# Strain normal to the plane of YSe (rock salt) as a function of biaxial strain in the (001) plane

The question is this. At what biaxial strain in the (001) plane does the strain normal to the plane of YSe (rock salt) reach −0.31 %, within 0.06 %? We answer it with r2SCAN+SOC calculations in VASP. Only a fixed set of settings is allowed: -2.4, -1.2, +1.2 and +2.4 %.

A first calculation at +2.4 % gives −0.59 %. The result so far is too low. Physics gives a guide here: a crystal that is stretched in a plane usually gets thinner across it. Following it, we choose −1.2 % and obtain 0.30 %. Fit a straight line to the last two points. It meets the target at about +1.3 %. So the next run is at +1.2 %, the nearest setting, and gives −0.30 %. That lies within the tolerance. The search is complete after three runs.